# Finding a target density among crystals of three elements

The question was which of 12 crystals of three elements had a density of 4.66 g/cm³, within 0.20 g/cm³. It was answered by SevenNet-l3i5+D3(BJ) calculations in SevenNet 0.13.0, one candidate after another. The mean atomic mass was available for all candidates before the search and is shown in the following table.

```
candidate  structure  mean atomic mass (u)
Ti2GeO6         C222                 29.37
ZrPbBr6         P312                 97.23
In4Se3S         P3m1                 91.03
Al2SeS           R3m                 41.25
Mg2BrCl3        C2/m                 39.14
BiSb3Se6         R3m                104.81
HgCdSe2         P3m1                117.74
ZnHgS2          P3m1                 82.52
Ca4PdS6         R-3c                 41.74
LiGaO2        P4/mmm                 27.17
Zr2TiO6        P-3m1                 36.26
NaInBr4         P3m1                 76.24
```

In earlier results for crystals of three elements, those with a higher mean atomic mass mostly also had a higher density, and this trend guided the search. The first calculation, for In4Se3S, gave a density of 5.22 g/cm³. The result was above the target, and the next candidate was chosen with a lower mean atomic mass. This was NaInBr4 (76.24 u), which gave 4.54 g/cm³. This was the crystal that had been looked for, and the search ended after two runs.